## Choosing the biaxial strain in the (001) plane for a set density in SiO2 (rutile)

The task is to find the biaxial strain in the (001) plane at which SiO2 (rutile) has a density of 4.40 g/cm³, within 0.02 g/cm³. The calculations use non-SCC DFTB in DFTB+. The available settings are limited to -2, -1, 0, +1 and +2 %.

A first calculation at 0 % yields 4.45 g/cm³. So far the value is too high. It is known that stretching a crystal usually lowers its density. This points to +2 % as the next setting. The result is 4.29 g/cm³. A linear estimate from the last two runs puts the target at about +0.6 %. The closest setting on offer is +1 %. It gives 4.37 g/cm³. The target 4.40 g/cm³ is bracketed by two neighbouring settings, 0 % and +1 %. Both results lie outside the tolerance. So no setting is found. The closest is +1 %, which gives 4.37 g/cm³. Linear interpolation suggests about +0.6 %.